Which volume per atom gives Au (diamond) a pressure of -1.4 GPa? A result within 0.2 GPa counts as a hit. Runs are made with revPBE in VASP. Settings in between cannot be run. The allowed settings are 29.048, 30.258, 31.469 and 32.679 Å³.

The first run is at 30.258 Å³. It gives 0.0 GPa. Our value is too high. It is known that a smaller volume means a higher pressure. This points to 32.679 Å³ as the next setting. With 32.679 Å³, the value is -2.7 GPa. A straight line through the last two runs reaches the target at about 31.5 Å³. The nearest available setting is 31.469 Å³. It gives -1.5 GPa. This value is close enough to the target. No further runs are needed.